The question was at which biaxial strain in the (010) plane the mean nearest-neighbour distance of Mg3AsP (Pmm2) would be 2.640 Å, with a tolerance of 0.002 Å. It was answered by runs with SevenNet-l3i5 in SevenNet 0.13.0. At no setting other than -3, -1.5, 0, +1.5 and +3 % was a run possible.

At 0 %, the starting point, the result was 2.619 Å.
It was known that stretching a crystal usually moves its atoms apart. As the value was too low, +3 % was chosen next, and it gave 2.645 Å.
With the target between the values found at 0 % and +3 %, a run at +1.5 %, within that range, followed and gave 2.633 Å.
Neither +1.5 % nor +3 % gave a result within the tolerance, although the two settings were neighbours and their results enclosed the target of 2.640 Å. Of the two, +3 % was closer, with 2.645 Å. The target would have been reached at about +2.4 % on a straight line between them.

A record of all runs, kept in the order in which they were made, follows.

```
strain (%)  mean nearest-neighbour distance (Å)
0                                         2.619
3                                         2.645
1.5                                       2.633
```